# Matching a target longitudinal speed of sound within crystals that contain tellurium

The question is which of 12 crystals that contain tellurium has a longitudinal speed of sound of 3.424 km/s, within 0.050 km/s. The longitudinal speed of sound is calculated with PET-MAD-S 1.6+D3(BJ) in UPET, one candidate at a time.

Earlier calculations give the volume per atom for every candidate. The table lists them.

| candidate | structure | volume per atom (Å³) |
|---|---|---|
| Cd4HgTe4Se | Imm2 | 33.3 |
| PdPtTe4 | P2_1/c | 24.5 |
| GeSnTeS3 | P1 | 27.9 |
| ZnCd3Te3S | R3m | 30.2 |
| MgCdHgTe3 | C222 | 34.1 |
| Hg2TeSe | R3m | 32.0 |
| Hg4TeSe3 | P-43m | 30.6 |
| BeTe | wurtzite | 22.3 |
| Cd2TeSe | R3m | 31.4 |
| Al2Ag2TeSe3 | C2 | 25.6 |
| Zn2Cd3Te5 | R3m | 31.8 |
| Zn2TeSe | R3m | 25.1 |

For crystals that contain tellurium, earlier results link the volume per atom to the longitudinal speed of sound. A larger volume per atom mostly means a lower longitudinal speed of sound. Candidates are chosen accordingly.

1. The search starts with Zn2TeSe. The calculated longitudinal speed of sound is 4.033 km/s.
2. The last result is too high. A crystal with a larger volume per atom is next. This is ZnCd3Te3S, with a volume per atom of 30.2 Å³. It gives 3.422 km/s.

The tolerance is met. This crystal is the result of the search.